Using PET-MAD-S 1.6 in UPET, we calculate the elastic constant C33 of 15 crystals of three elements one by one until a value of 376.59 GPa, within 10.00 GPa, is found. Earlier calculations provide the volume per atom of each candidate, listed as follows.

| candidate | structure | volume per atom (Å³) |
|---|---|---|
| Hf5C2N3 | R-3m | 12.008 |
| TaNbN | P4/nmm | 13.035 |
| Y2AlN3 | P-3m1 | 12.515 |
| LiSbS2 | R-3m | 20.363 |
| V6CN2 | P312 | 10.459 |
| HfSi2C3 | P3m1 | 12.155 |
| Ti6NbN7 | R-3m | 9.707 |
| Rb5CuSe3 | P-62m | 40.065 |
| SiSnAs2 | I-42d | 24.441 |
| ZnPbS2 | P3m1 | 26.282 |
| Hf3C2N | I4/mmm | 12.198 |
| GeSn4Te5 | R-3m | 31.327 |
| In5Sb3P2 | R3m | 31.064 |
| GaPd3Pb2 | R-3m | 18.942 |
| Na3SiH7 | P4/mbm | 10.425 |

The choice of candidates follows a trend from earlier results for crystals of three elements: a larger volume per atom mostly comes with a lower elastic constant C33.

The first candidate is GaPd3Pb2, with a calculated elastic constant C33 of 181.24 GPa.

Since the result falls short of the target, the next candidate has a smaller volume per atom. This is Ti6NbN7 (9.707 Å³), which gives 400.14 GPa.

From the last two results, a linear estimate suggests a volume per atom of about 10.701 Å³. Among the remaining crystals, V6CN2 (10.459 Å³) is closest, and its value is 392.19 GPa.

The value is too high. We therefore turn to Hf5C2N3, whose volume per atom is larger at 12.008 Å³, and obtain 382.14 GPa.

This crystal is therefore the one sought, found after four runs.